For TiMoN2 (P3m1), we want the biaxial strain in the (0001) plane that gives a density of 7.29 g/cm³ within 0.02 g/cm³. Calculations with PET-OMat-S in UPET settle this. Keep in mind that runs can be done only at -1.2, 0, +1.2 and +2.4 %.

Our first run is at 0 %. It yields 7.17 g/cm³. The current result is too low. We know that stretching a crystal usually lowers its density, so we move to −1.2 %, and the value there is 7.28 g/cm³. At −1.2 %, the result of 7.28 g/cm³ meets the target of 7.29 g/cm³, after two runs.